For W3MoO12 (P4/mmm), a band gap of 0.29 eV is wanted, within 0.01 eV. The share of W replaced by Te that gives it is found from PBE calculations in CP2K 2026.2. Before these calculations, the structures had been relaxed with PBEsol. Runs are possible only at 0, 33.3, 66.7 and 100 %.

The search is started at 100 %. The result is 0.00 eV. Too low a value was returned by the first run. That run had been made at an extreme setting. For this reason the remaining candidates all lie on one side, and 33.3 % is taken next. The result is 0.26 eV.

The last change helped, but not enough. So the search goes further, to 0 %. There, 0.29 eV is found. The target of 0.29 eV is therefore reached within the tolerance. The search stops here.